The aim here is to find the strain along [100] under uniaxial stress at which ZrSi2O6 (C2) has a band gap of 5.32 eV, within 0.01 eV. The calculations use RPBE in SIESTA. Runs exist for -2, -1, 0, +1 and +2 % and for no other settings.

Starting at -1 %, we get 5.36 eV. The target is lower than that, but one point isn't enough to know which way to go. A run at -2 % gives 5.39 eV. From the last two runs, a linear estimate gives roughly +0.3 %. The next run is at 0 %, the nearest available, and gives 5.32 eV. This is close enough to the target of 5.32 eV, and the search ends after three runs.